**Finding the biaxial strain in the (100) plane at which WSeS (Cm) reaches a target mean nearest-neighbour distance**

At which biaxial strain in the (100) plane does the mean nearest-neighbour distance of WSeS (Cm) reach 2.4401 Å, within 0.0009 Å? Calculations with PBE+D3(BJ) in VASP 6.6.1 answer this. Calculations can be done at -1.6, -0.8, 0, +0.8 and +1.6 % and at no other setting.

The first run, at 0 %, gives 2.4492 Å.

It is known that stretching a crystal usually moves its atoms apart. With the current value too high, the search continues at -0.8 %, which yields 2.4446 Å.

A straight line through the last two runs reaches the target at about -1.58 %. The nearest setting available is -1.6 %, which gives 2.4401 Å.

This agrees with 2.4401 Å to within the tolerance, and the search is complete.

Every run described above is included in the table below, which keeps the order in which the runs were made.

```
strain (%),mean nearest-neighbour distance (Å)
0,2.4492
-0.8,2.4446
-1.6,2.4401
```